**Finding the biaxial strain in the (100) plane that gives Si3Ge3N8 (Pm) the right volume per atom**

At what biaxial strain in the (100) plane does Si3Ge3N8 (Pm) arrive at a volume per atom of 11.51 Å³, give or take 0.01 Å³? The search below answers this with SevenNet-l3i5 calculations in SevenNet. Because runs can only be performed at -1.5, -1, -0.5 and 0 %, the question comes down to choosing among these settings.

To begin with, a run at 0 % gives 11.62 Å³.

It is known that stretching a crystal usually gives it more volume. Since the value found so far is too high, the search shifts accordingly to -0.5 %, where the result is 11.55 Å³.

Fitting a straight line to the last two points puts the target near -0.79 %. At -1 %, the nearest setting available, the result is 11.48 Å³.

In the end no setting hits the mark. The neighbouring settings -1 % and -0.5 % give results that bracket the target of 11.51 Å³, yet neither falls within the tolerance. The closer of the two is -1 %, at 11.48 Å³, and a straight line between the two results would reach the target at roughly -0.79 %.